Which of the crystals that contain phosphorus has the wanted elastic constant C33

The aim is to find, among 11 crystals that contain phosphorus, one with an elastic constant C33 of 100.4 GPa (tolerance 3.0 GPa). Each candidate is calculated in turn with PET-OMat-S in UPET.

Earlier calculations give the following mean nearest-neighbour distances for the candidates:

<table>
<tr><th>candidate</th><th>structure</th><th>mean nearest-neighbour distance (Å)</th></tr>
<tr><td>BPO4</td><td>I-4</td><td>1.49</td></tr>
<tr><td>Ga5SbP6</td><td>P3m1</td><td>2.41</td></tr>
<tr><td>MgZn2SbP</td><td>P4mm</td><td>2.67</td></tr>
<tr><td>AlGaBiP</td><td>P3m1</td><td>2.49</td></tr>
<tr><td>Hf2Si2PI</td><td>P4mm</td><td>2.70</td></tr>
<tr><td>Al4As2PN</td><td>R3m</td><td>2.24</td></tr>
<tr><td>AlTlAsP</td><td>R3m</td><td>2.52</td></tr>
<tr><td>Mn2PI</td><td>P-6m2</td><td>2.58</td></tr>
<tr><td>In4As3P</td><td>P3m1</td><td>2.64</td></tr>
<tr><td>CaGeP2</td><td>P3m1</td><td>2.42</td></tr>
<tr><td>AlGaIn2P4</td><td>P3m1</td><td>2.45</td></tr>
</table>

In crystals that contain phosphorus, the mean nearest-neighbour distance and elastic constant C33 have mostly moved in opposite directions in earlier results: a larger mean nearest-neighbour distance, a lower elastic constant C33. That is used to pick the next candidate. First candidate: AlTlAsP, with an elastic constant C33 of 112.8 GPa. Too high, so next a crystal with a larger mean nearest-neighbour distance: In4As3P (2.64 Å), which gives 101.9 GPa. This crystal meets the target within the tolerance. Total: two runs.